## Selecting one of the crystals that contain gallium by its band gap

Target: a band gap of 3.88 eV ± 0.10 eV. Candidates: 14 crystals that contain gallium. Method: PBEsol, VASP 6.6.1, one candidate per run. For each candidate, the formation energy is already available from previous calculations, as follows.

```
candidate      structure  formation energy (eV/atom)
Na3LiGa4S8           P-4                       -0.97
AlGa2In3Sb6           Cm                       -0.08
Al2GaAsN4             Pm                       -0.61
ScAlGa2S6             R3                       -1.01
Al2Ga3SbAs3N3       P31m                       -0.03
Ga4NiCu4Pt          P4mm                       -0.15
AlGa5As3P3            Cm                       -0.37
AlGa3As2P2         P-4m2                       -0.39
Ga2InN3           P6_3mc                       -0.36
Ga4Bi2SbP          I-42m                       -0.06
Ga4Sb3As           I-42m                       -0.16
La2AlGaO6           C2/m                       -3.13
Al2GaIn3Sb6        P-4m2                       -0.08
ThGa                R-3m                       -0.23
```

For crystals that contain gallium, previous results show that the band gap is mostly smaller where the formation energy is higher. The next candidate is chosen with this in mind.

The calculation of ScAlGa2S6, as first candidate, yields 1.45 eV. Too low. Moving to a lower formation energy, the search takes La2AlGaO6, whose formation energy is -3.13 eV/atom, and obtains 3.87 eV. That identifies the crystal in question, and the search stops here.